**Tuning the pressure to reach a chosen mean nearest-neighbour distance in MgAg (CsCl type)**

The goal is a mean nearest-neighbour distance of 2.791 Å for MgAg (CsCl type), within 0.007 Å. We look for the pressure that gives it. The runs use PBEsol in the unnamed plane-wave code. There are runs at 0, 5, 10 and 15 GPa. Those are the only settings we can use.

The search begins at 0 GPa, which gives 2.844 Å.
The value came out too high. What we know is that pressure usually brings the atoms closer together. So 5 GPa is the sensible next step. It gives 2.788 Å.
That result falls inside the tolerance. The search ends here, with two runs in total.